## Finding the biaxial strain in the (001) plane that gives SiO2 (C2) a chosen minimum direct gap

This example asks at which biaxial strain in the (001) plane the minimum direct gap of SiO2 (C2) equals 5.517 eV, to within 0.010 eV. We answer it by calculations in VASP 6.6.1 with PBE. Calculations are available only at the following settings: -1.5, -0.75, 0, +0.75 and +1.5 %.

We start at 0 % and obtain 5.638 eV. This is too high, and a single run does not show which way to go. So a second run is made at +0.75 %. It gives 5.582 eV.

From a straight line through the two most recent results, the target lies at about +1.62 %. So the next run is at +1.5 %, the nearest available setting. It gives 5.517 eV. This lies close enough to the target, and we stop here.